### Finding the strain along [0001] under uniaxial stress that gives ZnTe (P6_422) the wanted minimum direct gap

I want to know at which strain along [0001] under uniaxial stress the minimum direct gap of ZnTe (P6_422) comes to 1.631 eV, within 0.010 eV. To find out, I run TASK calculations in VASP 6.6.1. The crystal structures used here had already been relaxed with HSE06. For this question, I am limited to 0, +0.75, +1.5 and +2.25 %.

I begin at 0 %, which gives 1.526 eV. At the extreme setting I started from, the result was too low. With just one direction left open, +1.5 % is next, and it gives 1.657 eV. With the target caught between 0 % and +1.5 %, the next run is at +0.75 %, which gives 1.593 eV. Neither +0.75 % nor +1.5 % gives a result within the tolerance, although the target of 1.631 eV lies between them and no setting is available in between. The closest is +1.5 % with 1.657 eV. Interpolating linearly, I estimate that the target is reached at about +1.20 %.